Calculations with PBEsol, performed in VASP, are used to determine the biaxial strain in the (100) plane at which the in-plane stress of NaNbO3 (P4/mbm) equals 2.666 GPa to within 0.300 GPa. Within this study, a crystal can be evaluated at -1, -0.5, +0.5 and +1 % only.

The initial setting is -1 %. This gives -3.795 GPa. The result up to this point is too low. Given that more stretching needs more tensile stress, the setting -0.5 % is examined next. It gives -1.844 GPa.

A linear estimate from the two latest runs gives approximately +0.66 %. The nearest available setting is +0.5 %, where the result is 1.776 GPa. The last step moved in the right direction but not far enough. The next run is therefore made further on, at +1 %, and gives 3.447 GPa. The settings +0.5 % and +1 % are neighbours, and the target of 2.666 GPa lies between their results, but neither result is within the tolerance. The closer of the two is +1 %, with 3.447 GPa. A linear interpolation between them reaches the target at about +0.77 %.